We seek the share of Mg replaced by Zn at which Mg2GeO4 (spinel) attains a lattice parameter a of 8.3061 Å, within 0.0030 Å, using PBEsol calculations in VASP 6.6.1. Calculations are, however, available only at 0, 25, 50 and 75 %, so the answer must be drawn from these settings alone.

A first calculation at 75 % produces 8.3250 Å.

50 % is taken next, because the first run, made at the outermost setting, returned a value that was too high and so left only one direction open. The value at 50 % is 8.3045 Å.

This agrees with the target of 8.3061 Å to within the tolerance, and the search ends after two runs.